Searching crystals that contain oxygen for a target Debye temperature

The search covers 12 crystals that contain oxygen. The goal is a Debye temperature of 433 K within 10 K, calculated for each candidate in turn with MACE-MPA-0 in MACE 0.3.16.

The table below lists the mean atomic mass of every candidate, which is already known.

```
candidate           mean atomic mass (u)
Zr3Si4SnS2O14 (Pm)                  33.0
TiO2 (Pbca)                         26.6
NaLaO2 (I4_1/amd)                   48.5
Na2CrInO4 (C2/m)                    34.6
SiGe3O8 (P2/m)                      31.2
ScInBi2O6 (R3)                      67.4
VAlNi2O6 (R3)                       29.1
ScFeO3 (R3c)                        29.8
ScInGe2O7 (C2)                      37.9
TiTaPb2O6 (Fm-3m)                   73.9
Ga2GeO5 (C2/c)                      36.5
Ba2HfNbO6 (P4/mmm)                  64.2
```

We pick candidates with a simple rule that holds for crystals that contain oxygen: a higher mean atomic mass usually comes with a lower Debye temperature.

1. First you compute TiO2 and get 651 K.
2. Since the value exceeds the target, NaLaO2 comes next, with a higher mean atomic mass of 48.5 u. It gives 376 K.
3. The value is too low. Next is Ga2GeO5, whose mean atomic mass of 36.5 u is lower, and the result is 491 K.
4. The last two points suggest, on a straight line, a mean atomic mass of roughly 42.6 u. Among the remaining crystals ScInGe2O7 is closest, at 37.9 u. Its result is 458 K.

The search ends here without a match. The results so far and the rule that guides the search place the mean atomic mass of the wanted crystal between 37.9 u and 48.5 u, but none of the untried candidates lies in that range. The closest result is that of ScInGe2O7, at 458 K.